# Search among crystals of space group Imm2 for a given transverse speed of sound

Which of 12 crystals of space group Imm2 has a transverse speed of sound of 2.423 km/s, within 0.090 km/s? The transverse speed of sound is calculated with MACE-MPA-0 in MACE 0.3.16, one candidate at a time. Values of mean nearest-neighbour distance for the candidates are known from earlier calculations and are given in the following table.

| candidate | mean nearest-neighbour distance (Å) |
|---|---|
| ZrHfTi2NbN5 | 2.17 |
| TiTaNbC3 | 2.20 |
| ZrTiNbN3 | 2.18 |
| LuYAl2O6 | 1.96 |
| Ge3Sn4Pb3 | 2.75 |
| Co2Ni2RuSi10 | 2.34 |
| ZrHf3N4 | 2.26 |
| B3PN2 | 1.68 |
| Al3CoCu3 | 2.50 |
| ZrHfTiSiO8 | 1.89 |
| NaLi3Cu4O4 | 1.93 |
| TaCrN2 | 2.11 |

Among crystals of space group Imm2, earlier results indicate that a larger mean nearest-neighbour distance mostly goes with a lower transverse speed of sound. The choice of candidates was guided by this.

For TiTaNbC3, taken first, the transverse speed of sound is found to be 4.798 km/s.

Above target, hence a candidate with a larger mean nearest-neighbour distance: Ge3Sn4Pb3 (mean nearest-neighbour distance 2.75 Å) gives 1.171 km/s.

The target corresponds, by a straight line through the two latest results, to a mean nearest-neighbour distance of about 2.56 Å. Al3CoCu3 is closest at 2.50 Å. It gives 2.666 km/s.

Search closed without a match. From the results so far and the rule used to guide the search, the wanted crystal is expected to have a mean nearest-neighbour distance between 2.50 Å and 2.75 Å, but none of the untried candidates falls in that range. The closest result was obtained for Al3CoCu3, at 2.666 km/s. Runs made: three runs.